Among 8 crystals that contain silicon, we seek one whose longitudinal speed of sound is 4.3 km/s within 0.2 km/s, calculating candidates one by one with MACE-MPA-0 in MACE 0.3.16. Known values of mean atomic mass for the candidates are as follows.

| candidate | structure | mean atomic mass (u) |
|---|---|---|
| WSiC2 | R3m | 58.99 |
| ScTaSi2O8 | I-4m2 | 34.17 |
| TiSi2 | P6_222 | 34.68 |
| Mg3Si2GeSb6 | P31m | 77.69 |
| SiPb3 | R3m | 162.42 |
| Ti2MoSi4Ge2 | C222 | 49.92 |
| Ni2Ru2Si3Ge | Pm | 59.55 |
| W5Si7Ge3 | Fmm2 | 88.91 |

For crystals that contain silicon, earlier results link a higher mean atomic mass with a lower longitudinal speed of sound in most cases, which indicates where to look next.

For Ti2MoSi4Ge2, the first candidate, the result is 7.6 km/s. A value that is too high calls for a higher mean atomic mass, so W5Si7Ge3, whose mean atomic mass is 88.91 u, is calculated next, giving 6.8 km/s. The value is too high, which points to a higher mean atomic mass. The next candidate, SiPb3 at 162.42 u, gives 2.4 km/s. The results so far, read with the rule that directed the search, narrow the mean atomic mass of the wanted crystal to the range from 88.91 u to 162.42 u. No candidate not yet computed falls within it, so the search ends here after three runs. The best approach to the target of 4.3 km/s was 2.4 km/s, obtained for SiPb3.